### NaSbO3 (Cmcm): band gap controlled by strain along [010] under uniaxial stress

For NaSbO3 (Cmcm), the strain along [010] under uniaxial stress is sought at which the band gap equals 2.48 eV within 0.01 eV. All runs use HSE06@PBE in GPAW. The crystal structures had been relaxed with r2SCAN before these calculations. The data cover the settings -2, -1, 0, +1 and +2 % and no others.

The first run, at -1 %, gives 2.59 eV. The result exceeds the target. To find the direction, a second run follows at -2 % and yields 2.67 eV. The last two runs, joined by a straight line, point to roughly +0.4 %. 0 % is the closest setting available and yields 2.52 eV. A straight line through the last two runs reaches the target at about +0.5 %. The nearest available setting is +1 %, which gives 2.45 eV. No setting meets the target. Neighbouring settings 0 % and +1 % give results on either side of 2.48 eV, both outside the tolerance. Of the two, +1 % comes closest with 2.45 eV, and a linear interpolation places the target at about +0.6 %.